**Selecting from crystals of space group I4/m by static permittivity**

Using VASP with PBEsol, we calculate the static permittivity of one candidate at a time until one of the 12 crystals of space group I4/m comes within 3.0 of 44.5. The following table gives the band gap for each candidate, as obtained in earlier calculations.

```
candidate  band gap (eV)
Ba2CaMoO6           2.24
Sr2MgMoO6           2.24
Sr2TiSnO6           3.05
Ca2ZnMoO6           2.15
Sr2ZrSnO6           4.09
Sr2TaAlO6           3.59
Ca2TaGaO6           4.32
Sr2ZnMoO6           2.19
MgMoPb2O6           1.41
Ba2ZrHfO6           3.28
Sr2HfSnO6           4.14
Sr2ZrTiO6           2.67
```

Earlier results for crystals of space group I4/m show that those with a larger band gap mostly have a lower static permittivity. We use this to guide the choice.

1. We begin with Sr2HfSnO6, which gives 23.8.
2. Since we are below the target, we move to a smaller band gap. The candidate is Sr2ZrSnO6 (4.09 eV), and it gives 25.9.
3. That is too low, so we turn to a crystal with a smaller band gap: Ba2ZrHfO6, with 3.28 eV. It gives 45.2.

This crystal meets the target of 44.5 within the tolerance, so it is the one we were looking for. The search took three runs.